Out of 10 crystals that contain bromine, which has a volume per atom of 22.3 Å³, within 0.5 Å³? I computed candidates one after another with r2SCAN+rVV10 in VASP. Known mean atomic mass of each candidate:

```
candidate        structure  mean atomic mass (u)
BeBrCl                Ima2                  41.5
Bi4AsTe2Se2Br           Cm                 140.4
Rb2SnBr6             Fm-3m                  85.5
LiBr             rock salt                  43.4
HfBr4                P-43m                  99.6
CrCoS2Br2           P2_1/m                  55.8
BeBrCl                Pbam                  41.5
TiPBr                P-6m2                  52.9
LiAlBr4              P-4m2                  58.9
CuBr           zinc blende                  71.7
```

Among crystals that contain bromine, those with a higher mean atomic mass have mostly had a larger volume per atom in earlier results. That guides which candidate to try. Starting with LiBr: 20.1 Å³. Fell short. Next, CrCoS2Br2, whose mean atomic mass is higher at 55.8 u, gives 20.9 Å³. By a linear estimate the target needs a mean atomic mass of about 77.5 u. I ran CuBr (71.7 u), the nearest remaining, and got 22.3 Å³. It matches 22.3 Å³, which ends the search after three runs.